We sought the biaxial strain in the (0001) plane at which the mean nearest-neighbour distance of SrMnO3 (P6_3/mmc) reaches 2.060 Å to within 0.002 Å, using CHGNet 0.3.0 calculations in the chgnet package. Runs are available at -4.5, -3, -1.5 and 0 % and at no other settings.

The first run was performed at 0 % and gave 2.088 Å. It is known that stretching a crystal usually moves its atoms apart. With the current value too high, the search moved to −1.5 %, where the result was 2.074 Å. From a linear estimate through the last two runs, the target should be reached at roughly −3.0 %. At −3 %, the closest accessible setting, the value was 2.061 Å. With this value inside the tolerance, the search was concluded.